**Finding the share of Li replaced by K that gives LiF (rock salt) a target bulk modulus**

Target: a bulk modulus of 43.63 GPa for LiF (rock salt), to within 2.00 GPa, by varying the share of Li replaced by K. Calculations were done with PBEsol in Quantum ESPRESSO. Calculations can only be run at the following settings: 0, 25, 50, 75 and 100 %.

At 100 % the result is 34.43 GPa. The opening run used the end setting and fell short. Only one side of the range is left to try, so the next run uses 75 %, giving 37.66 GPa.

Drawing a straight line through the last two results suggests about 29 %. The nearest setting we can use is 25 %, giving 50.45 GPa. The last two points, joined by a straight line, meet the target at about 52 %. We used 50 %, the nearest setting, which gives 42.50 GPa. That meets the tolerance, and the search finishes after four runs.

The full sequence of runs is set out below in the order in which they were made.

```
share replaced (%)  bulk modulus (GPa)
100                              34.43
75                               37.66
25                               50.45
50                               42.50
```